One of 11 crystals of space group R3m with an elastic constant C44 of 62.1 GPa, within a tolerance of 2.0 GPa, is sought. The candidates are calculated in turn with PET-OMat-S, using UPET.

The table below lists the volume per atom of the candidates, as obtained in earlier calculations.

\begin{tabular}{lr}
\hline
candidate & volume per atom (Å³) \\
\hline
ZrSeS & 25.286 \\
Al2In3P4N & 21.997 \\
AlIn3BiAs3 & 30.409 \\
Mn2NiAuAs2 & 17.413 \\
Zr2Ti5C3N4 & 10.652 \\
Al2Co2Cu & 12.829 \\
Ta3Mn3Al2 & 14.630 \\
Al2Ga3As4P & 23.115 \\
SrZrPI & 27.541 \\
CoNi4AgSn2 & 14.015 \\
Zn2Ga2C3 & 12.601 \\
\hline
\end{tabular}

In earlier results for crystals of space group R3m, the elastic constant C44 mostly falls as the volume per atom rises, a larger volume per atom going with a lower elastic constant C44. This trend guides the selection.

The calculation is first performed for Al2Ga3As4P, yielding an elastic constant C44 of 36.0 GPa. To raise the result, a crystal with a smaller volume per atom is required, and Mn2NiAuAs2, with 17.413 Å³, is selected. It gives 20.1 GPa. The result obtained for Mn2NiAuAs2 does not follow the expected trend and moves away from the target. Hence the volume per atom is not all that counts, and additional candidates are calculated. To raise the result, a crystal with a smaller volume per atom is required, and Zr2Ti5C3N4, with 10.652 Å³, is selected. It gives 165.4 GPa. If the last two results are joined by a straight line, the target corresponds to a volume per atom of about 15.459 Å³. Among the remaining crystals, Ta3Mn3Al2, at 14.630 Å³, lies nearest. It yields 61.4 GPa. This crystal is therefore the one that was sought, and the search ends.